Goal: a minimum direct gap of 0.19 eV for PbS (P6_3mc), within 0.01 eV, by adjusting the biaxial strain in the (0001) plane. All runs use LDA in SIESTA. For the structures, I used the result of a relaxation with r2SCAN+rVV10 done before these runs. The workflow only runs at a fixed set of settings, so I can choose among -2, -1, 0 and +1 % and no other values.

Starting at +1 %, I get 0.15 eV. Run one was made at the extreme setting and fell short of the target. With the remaining settings all on one side, 0 % came next. Its result was 0.19 eV. The search is complete after two runs, as the result falls within the tolerance.